The search concerned ZrHf2TiN4 (Cm): at which biaxial strain in the (010) plane would its volume per atom be 10.763 Å³, within 0.040 Å³? It was carried out with PET-OMAD-S in UPET 0.3.1. Only the settings -3, -1.5, 0, +1.5 and +3 % were open to calculation.

Starting at −3 %, the calculation gave 10.583 Å³.

Because stretching a crystal usually gives it more volume, and the value up to this point was too low, −1.5 % was taken as the next setting. It yielded 10.789 Å³. This result met the target of 10.763 Å³ within the tolerance, which ended the search after two runs.